For BaZrO3 (I4/mcm), the share of Ba replaced by Ca was sought at which the lattice parameter a equalled 5.70 Å to within 0.01 Å. The runs used rigid-ion Morse in LAMMPS. The set of settings at which runs could be made was restricted to 25, 50, 75 and 100 %.

At 75 %, the first run gave 5.75 Å. As the value exceeded the target and one run could not show the direction, a second run was made at 50 %. It returned 5.79 Å. The previous step moved away from the target, so the search turned to 100 %, on the other side. This gave 5.69 Å. This met the target: at 100 % the value was 5.69 Å, after three runs in total.